# Targeting a given volume per atom within crystals of space group P3m1

The question is which of 11 crystals of space group P3m1 has a volume per atom of 13.19 Å³, within 0.70 Å³. The volume per atom is calculated with PET-OMAD-S in UPET, one candidate at a time. Known values of mean atomic mass for the candidates are as follows.

```
candidate   mean atomic mass (u)
Ta2V3MoC6                  56.90
Hf2WSiC4                   77.12
In6As5P                    91.21
GaInSbAs                   95.31
AlWCN                      59.21
InB2Sb3                    83.62
ZnCd2PbSe4                101.66
Cd2HgSeS2                  94.75
Al6Sb2AsP3                 47.77
Si4PbC5                    37.96
AlInSbAs                   84.62
```

Earlier results for crystals of space group P3m1 show that those with a higher mean atomic mass mostly have a larger volume per atom, and this guides the choice of candidates.

Cd2HgSeS2 comes first and gives 26.02 Å³. Since the result exceeds the target, the next choice is AlWCN, whose mean atomic mass of 59.21 u is lower. It yields 11.72 Å³. Since the result falls short of the target, the next choice is Hf2WSiC4, whose mean atomic mass of 77.12 u is higher. It yields 13.54 Å³. This is the crystal sought, and the search ends.